The question for BaSrZr2O6 (P4/mmm) is at which strain along [001] under uniaxial stress its density reaches 5.663 g/cm³, within 0.006 g/cm³. We answer it with r2SCAN calculations in VASP 6.6.1. Keep in mind that the calculations can only be done at 0, +0.8, +1.6 and +2.4 %.

At 0 %, the first result is 5.729 g/cm³. So far the result is too high. We know that stretching a crystal usually lowers its density, so that points to +1.6 % as the next setting. It gives 5.674 g/cm³.

That moved toward the target but fell short, so we push on to +2.4 % and get 5.646 g/cm³. This one does not converge on a setting. The target, 5.663 g/cm³, lies between what +1.6 % and +2.4 % give, and both are outside the tolerance. +1.6 % comes closest with 5.674 g/cm³. Linear interpolation suggests about +1.91 % would hit it.